A value of the biaxial strain in the (001) plane is sought for which P4Se3S3 (Cm) has a mean nearest-neighbour distance of 2.298 Å, within 0.001 Å. The mean nearest-neighbour distance is calculated with PBE+D3(BJ) using GPAW 26.7.0. No settings other than -2.4, -1.2, 0, +1.2 and +2.4 % are available for runs.

A first calculation is made at 0 %, with the result 2.307 Å. Because stretching a crystal usually moves its atoms apart, a value that is too high indicates on which side the search should continue. Accordingly, -1.2 % is tried next, and 2.303 Å is obtained. The last two runs, joined by a straight line, put the target at roughly -2.7 %. The run is made at -2.4 %, the nearest available setting, and gives 2.298 Å. The result agrees with the target, 2.298 Å, to within the tolerance. The search is therefore stopped.